### Finding the pressure that gives Ag2I3 (R-3c) a target lattice parameter a

This search asks at which pressure the lattice parameter a of Ag2I3 (R-3c) reaches 6.779 Å, within 0.030 Å. GFN1-xTB calculations in tblite answer it. A run is possible at 0, 2, 4 and 8 GPa, and at no setting in between or beyond.

The first run, at 0 GPa, gives 7.445 Å. The current value is too high, and pressure usually shortens the lattice parameters. The search therefore continues with 4 GPa, where it finds 7.324 Å.

The value moves toward the target without reaching it. We continue to 8 GPa and obtain 6.776 Å. This value falls within the tolerance of the target, so the search ends here after three runs.